The biaxial strain in the (010) plane at which the mean nearest-neighbour distance of TaNbP2 (Imm2) equals 2.4935 Å within 0.0010 Å is sought. Calculations are carried out with LDA in VASP. Calculations can be performed only at -1, -0.5, 0, +0.5 and +1 %.

At 0 %, a value of 2.5040 Å is obtained in the first run.

The next setting is -1 %, since the value so far is too high and stretching a crystal usually moves its atoms apart. The run with -1 % returns 2.4936 Å. This is within the tolerance around the target of 2.4935 Å, and the search is ended after two runs.